We want the strain along [001] under uniaxial stress at which the transverse strain of ZrAl (P4/mmm) reaches -0.370 %, within 0.050 %, and we find it with revTPSS calculations in VASP. The settings we can actually compute are -1.6, -0.8, +0.8 and +1.6 %, and that is the full list.

Our first try is at -0.8 %, and it comes out at 0.239 %. Right now we are too high. Here the physics helps: a crystal that is stretched in one direction usually shrinks across it. That points us to +1.6 %, which gives -0.526 %.

If we draw a straight line through the last two points, it reaches the target near +1.11 %. We run the closest available setting, +0.8 %, and get -0.269 %. No setting does the job. The neighbours +0.8 % and +1.6 % bracket -0.370 %, but both miss the tolerance. Of the two, +0.8 % gets nearest, with -0.269 %. Interpolating linearly between them, we would hit -0.370 % at about +1.11 %.